Screening crystals of space group I2_12_12_1 for a target lattice parameter b

The task is to find which of 12 crystals of space group I2_12_12_1 has a lattice parameter b of 5.9405 Å, within 0.0300 Å. We shall calculate the lattice parameter b with PBE in VASP 6.6.1, taking one candidate after another. We can make use of the mean atomic mass, which is known for every candidate and given in this table.

| candidate | mean atomic mass (u) |
|---|---|
| InAgSeS | 83.43 |
| AlGaSbP | 62.36 |
| InBAsP | 57.88 |
| ZnCdSeO | 68.19 |
| AlInAsP | 61.92 |
| InCuTeS | 84.51 |
| GaInAsN | 68.37 |
| ZnCdTeSe | 96.09 |
| GaAgSeS | 72.16 |
| AlGaAsP | 50.65 |
| ZnSnAsP | 72.50 |
| AlAgSeS | 61.47 |

Earlier results for crystals of space group I2_12_12_1 show that those with a higher mean atomic mass mostly have a larger lattice parameter b. We use this to guide our choice.

The first candidate is AlGaAsP. Its lattice parameter b comes out as 5.6187 Å. That is too low, so we pick a crystal with a higher mean atomic mass: AlGaSbP, whose mean atomic mass is 62.36 u. It gives 5.8503 Å. Using a linear estimate from the last two results, the target should lie at a mean atomic mass of about 66.92 u. The nearest candidate left is ZnCdSeO, at 68.19 u, which gives 5.4938 Å. With ZnCdSeO, we have moved away from the target despite the rule of thumb. The mean atomic mass alone does not decide the result, and we carry on searching. Since the value is too low, we look for a higher mean atomic mass. InCuTeS has 84.51 u, and its result is 5.9541 Å. That is within the tolerance. InCuTeS has the required value, 5.9541 Å, found in four runs.